Target: a band gap of 3.37 eV, within 0.20 eV. Candidates: 11 crystals that contain scandium. I calculate them one by one with HSE06, in the unnamed plane-wave code. Known mean atomic mass for all candidates:

| candidate | structure | mean atomic mass (u) |
|---|---|---|
| Sc2GeSnO7 | Cm | 36 |
| LiScO2 | R-3m | 21 |
| ScAgSeS | R3m | 66 |
| ScGa3N4 | P-43m | 39 |
| MgScCu2 | Heusler | 49 |
| ScAlN2 | P-4m2 | 25 |
| ScInN2 | P3m1 | 47 |
| Y3Sc2AlN6 | C2/m | 39 |
| Sc3Sb2S | P-3m1 | 68 |
| ScTiN2 | R-3m | 30 |
| Sc2Se3 | Pnma | 65 |

I rely on a trend seen in earlier results for crystals that contain scandium: a higher mean atomic mass usually means a smaller band gap.

I begin with ScTiN2 and get a band gap of 0.00 eV.

That is below the target. Next is LiScO2, with a lower mean atomic mass of 21 u. Result: 5.34 eV.

Linear estimate: the target lies near a mean atomic mass of 24 u. The closest remaining candidate is ScAlN2 (25 u), which gives 3.36 eV.

This crystal meets the target. Done after three runs.